**A crystal with a target formation energy among crystals of space group Pmm2**

I looked for a crystal among 12 crystals of space group Pmm2 with a formation energy of -0.6182 eV/atom within 0.0500 eV/atom, calculating one candidate at a time with HSE06 in the unnamed plane-wave code. Earlier calculations already give the volume per atom of every candidate. They are listed below.

| candidate | volume per atom (Å³) |
|---|---|
| Ta2NbVN4 | 10.139 |
| ZrHfTi2N4 | 10.543 |
| NiIrSi2 | 12.380 |
| Zn4SeS3 | 20.720 |
| AlGa3Sb3P | 26.643 |
| InCuSeS | 23.145 |
| HfTi2TaN4 | 10.198 |
| HfTi2VN4 | 9.685 |
| Cd4SeS3 | 26.320 |
| TiTa2NbN4 | 10.411 |
| AlGa3Bi3P | 28.697 |
| AlGa3As3P | 22.289 |

Earlier results for crystals of space group Pmm2 show that those with a larger volume per atom mostly have a higher formation energy. I used this to choose the candidates.

1. First candidate: Zn4SeS3, giving -0.9434 eV/atom.
2. Too low. I moved to a larger volume per atom with AlGa3Sb3P (26.643 Å³), which gives -0.2962 eV/atom.
3. A straight line through the last two results puts the target at a volume per atom of about 23.696 Å³. Of those left, InCuSeS comes nearest (23.145 Å³), and it gives -0.6115 eV/atom.

This is the crystal I was looking for, so the search ends here.